At which biaxial strain in the (001) plane does the mean nearest-neighbour distance of SrNb2O6 (P4/mmm) reach 2.078 Å, within 0.001 Å? Calculations with PET-OMat-S in UPET answer this. Runs can only be done at 0, +0.75, +1.5 and +2.25 %. Nothing in between is available.

Starting at +0.75 %, the calculation returns 2.083 Å. So far the result is too high. It is known that stretching a crystal usually moves its atoms apart. This points to 0 % as the next setting, and it gives 2.078 Å. After two runs, the setting 0 % gives 2.078 Å and meets the target.